I am looking for a crystal among 9 crystals of space group Cmcm that contain carbon whose formation energy is -0.7858 eV/atom, within 0.0200 eV/atom. Each candidate is calculated in turn with PET-OMat-S in UPET.

The mean nearest-neighbour distance of each candidate is known from earlier calculations and is listed below.

```
candidate  mean nearest-neighbour distance (Å)
Hf3CN2                                   2.273
ZrTa2C3                                  2.248
NbC                                      2.200
WC                                       2.142
TiV2C                                    2.219
TiTa2C3                                  2.197
HfTa2C3                                  2.251
YRe2GeC                                  2.223
Ta2AlC3                                  2.173
```

Earlier results for crystals of space group Cmcm that contain carbon show that those with a larger mean nearest-neighbour distance mostly have a lower formation energy. This guides the choice of the next candidate.

Starting with Ta2AlC3, the formation energy is -0.3193 eV/atom. The result is above the target. I turn to a crystal with a larger mean nearest-neighbour distance, NbC (2.200 Å), which gives -0.2121 eV/atom. NbC does not follow the rule of thumb: its result moved away from the target. So mean nearest-neighbour distance is not the whole story. The search goes on. Since the value is too high, a larger mean nearest-neighbour distance is needed. ZrTa2C3 has 2.248 Å and gives -0.7571 eV/atom. A straight line through the last two results puts the target at a mean nearest-neighbour distance of about 2.251 Å. Of those left, HfTa2C3 comes nearest (2.251 Å). It gives -0.7877 eV/atom. The search is complete after four runs, since this crystal is the one that was looked for.